Picking a candidate from crystals of space group R3 that contain oxygen with a given Young's modulus

The question is which of 13 crystals of space group R3 that contain oxygen has a Young's modulus of 111.04 GPa, within 6.00 GPa. The Young's modulus is calculated with MACE-MPA-0 in MACE, one candidate at a time.

Here are the formation energies of the candidates, taken from calculations done before:

```
candidate    formation energy (eV/atom)
LaSc2GaO6                         -3.20
K2NbBiO6                          -1.94
TiCd2SnO6                         -1.98
Li2BiAsO6                         -1.52
Mg2HfTiO6                         -3.22
Lu4Al3GaO12                       -3.24
SrAl2SnO6                         -2.65
LiCuIr2O6                         -0.99
TiCd2GeO6                         -1.98
Y2AlInO6                          -2.98
Zn2GePbO6                         -1.41
LuGa3O6                           -2.41
ScAlO3                            -3.35
```

Among crystals of space group R3 that contain oxygen, a higher formation energy has mostly gone together with a lower Young's modulus in earlier results, and we can use that to pick candidates. The first candidate is Li2BiAsO6, and its Young's modulus comes out at 64.46 GPa. The result is below the target, so I moved to a crystal with a lower formation energy, namely TiCd2SnO6 (-1.98 eV/atom). That gives 107.53 GPa. So this crystal is the one, found after two runs.